Using MACE-MPA-0 in MACE, we calculate the maximum zone-centre phonon frequency without LO shift of one candidate after another from 10 crystals of three elements until one comes within 30.00 cm⁻¹ of 483.68 cm⁻¹.

For each candidate, the mean nearest-neighbour distance is already known from previous calculations. These values are collected below.

```
candidate          mean nearest-neighbour distance (Å)
ZrGeO4 (P-4m2)                                   1.960
NiPtW2 (C2/m)                                    2.702
SrLiO2 (P4/mmm)                                  2.153
Ta3Co2Cu (P4/mmm)                                2.681
HfGeO4 (I4_1md)                                  1.930
BaLaBi (I4/mmm)                                  3.544
CeB5C (P4mm)                                     1.795
Hf2VRh (P4/mmm)                                  2.842
Y3InN4 (R-3m)                                    2.425
CoNiB (Ima2)                                     2.117
```

Within crystals of three elements, earlier calculations suggest that a larger mean nearest-neighbour distance usually comes with a lower maximum zone-centre phonon frequency without LO shift. That tendency guides which candidate is tried next. The first candidate is Ta3Co2Cu, whose maximum zone-centre phonon frequency without LO shift comes out as 206.92 cm⁻¹. The result is below the target. We therefore move to a smaller mean nearest-neighbour distance and take SrLiO2 (2.153 Å), which gives 474.00 cm⁻¹. The result fits the target, so this is the crystal in question. In all, two runs were made.